Here the search is over 10 films with (001) faces for an ionisation energy of 4.62 eV, allowing 0.10 eV. The calculations are done one at a time with r2SCAN in VASP.

Earlier calculations give the mean nearest-neighbour distance for every candidate, listed below.

```
candidate,crystal structure,film,mean nearest-neighbour distance (Å)
BaTeO3(001),P2_1/m,20.3 Å,2.047
SiGeO4(001),P2_1,7.0 Å,1.622
AlAs(001),Pa-3,10.4 Å,2.399
LuVO4(001),I4_1/a,5.5 Å,1.799
InN(001),rock salt,18.6 Å,2.323
PbS(001),rock salt,5.9 Å,2.659
AgCl(001),rock salt,13.6 Å,2.748
BiS2(001),C2/m,22.0 Å,2.409
SnO2(001),Pbcn,13.1 Å,2.024
InI(001),Cmcm,9.3 Å,3.178
```

Among films with (001) faces, the earlier results show a trend: a larger mean nearest-neighbour distance mostly comes with a lower ionisation energy. This tells us where to look.

The first candidate is BiS2(001), with an ionisation energy of 5.20 eV.

Since the result is too high, I moved to a crystal with a larger mean nearest-neighbour distance, namely PbS(001) (2.659 Å), which gives 4.66 eV.

That is within tolerance, so this crystal is the answer to the search.